Candidates are drawn from 14 crystals that contain tantalum, and for each in turn the minimum direct gap is calculated with PBEsol in SIESTA. The aim is a value of 3.9 eV, within 0.1 eV. The mean nearest-neighbour distance of each candidate is known from earlier calculations and is listed below.

<table>
<tr><th>candidate</th><th>structure</th><th>mean nearest-neighbour distance (Å)</th></tr>
<tr><td>Sr2LaTaO6</td><td>R-3</td><td>2.135</td></tr>
<tr><td>LuScTa2Se8</td><td>Cm</td><td>2.507</td></tr>
<tr><td>TaFeSb</td><td>half-Heusler</td><td>2.555</td></tr>
<tr><td>LaTaPb2O6</td><td>C2/m</td><td>2.137</td></tr>
<tr><td>Ba2TaAsO6</td><td>Fm-3m</td><td>2.191</td></tr>
<tr><td>TaNbN2</td><td>Imm2</td><td>2.207</td></tr>
<tr><td>LaScTaNbO8</td><td>P2</td><td>1.974</td></tr>
<tr><td>KTaO3</td><td>cubic perovskite</td><td>2.156</td></tr>
<tr><td>LiTa2AgO6</td><td>R32</td><td>2.029</td></tr>
<tr><td>Ba2TaBiO6</td><td>C2/m</td><td>2.163</td></tr>
<tr><td>Rb3TaNb2O9</td><td>Cm</td><td>2.096</td></tr>
<tr><td>Ba2YTaO6</td><td>Fm-3m</td><td>2.211</td></tr>
<tr><td>Ta2ZnO6</td><td>C2/m</td><td>1.877</td></tr>
<tr><td>TaNbN2</td><td>C2</td><td>2.199</td></tr>
</table>

The choice is guided by earlier results for crystals that contain tantalum, in which a larger mean nearest-neighbour distance is mostly accompanied by a smaller minimum direct gap. Starting with TaNbN2 (Imm2), one obtains 0.6 eV. With the result below the target, Ta2ZnO6 follows, having a mean nearest-neighbour distance of 1.877 Å, which is smaller. Its result is 4.0 eV. This crystal meets the target within the tolerance and is the one sought, found after two runs.